The aim is to identify, among 14 crystals of three elements, a crystal with a refractive index of 3.481 within 0.070, calculating the refractive index of one candidate after another with PBE+D3(BJ) in the unnamed plane-wave code. Earlier calculations give the band gap of each candidate, as listed in the table below.

```
candidate         band gap (eV)
WMo3S8 (Pmm2)              0.77
Si2SeS3 (Cm)               2.29
Ca3MgCl8 (C2/m)            4.90
CdH2O2 (P-3m1)             1.70
Be2I3Br (Cm)               4.08
Au2BrCl (I4_1md)           1.60
WMo3S8 (Cm)                0.80
Sc2Br3Cl3 (R3)             3.05
BaSnF4 (P4/nmm)            3.56
AsH4F (Cmc2_1)             4.90
CaMg3Cl8 (C2/m)            5.27
WMoS4 (P-3m1)              0.78
CaCdBr4 (P2/m)             3.02
Al2SeS (P-6m2)             1.20
```

Within crystals of three elements, previous results suggest that a larger band gap usually comes with a lower refractive index, so the band gap serves as a guide.

The first candidate is CaCdBr4, with a calculated refractive index of 1.921.

To bring the result up, a crystal with a smaller band gap is needed, and WMo3S8 (Pmm2), with a band gap of 0.77 eV, gives 3.530.

This meets the target of 3.481 within the tolerance, so this crystal is the match, after two runs.